The question is which share of Hf replaced by Ta gives HfB2 (P6/mmm) a Poisson's ratio of 0.216, within a tolerance of 0.003. Each step is a calculation with PET-OMAD-S, carried out in UPET 0.3.1. Because runs can only be performed at 0, 25, 50, 75 and 100 %, the question comes down to choosing among these settings.

To begin with, a run at 25 % gives 0.156. This result is below the target, and one run alone cannot show which way the setting should move, so the next run is made at 0 %, giving 0.148. Going that way made things worse, so the search switches sides and lands at 50 %, with a result of 0.180.

Heading the right way but not yet far enough, the search pushes on to 100 %, where the result is 0.223. As the target sits between the results at 50 % and 100 %, the setting 75 % in between is tried next. The result is 0.206. The search closes without a match. The target of 0.216 lies between the results for 75 % and 100 %, two adjacent settings, but both miss by more than the tolerance allows. Of the pair, 100 % comes nearest with 0.223. Interpolating linearly between them puts the target at about 90 %.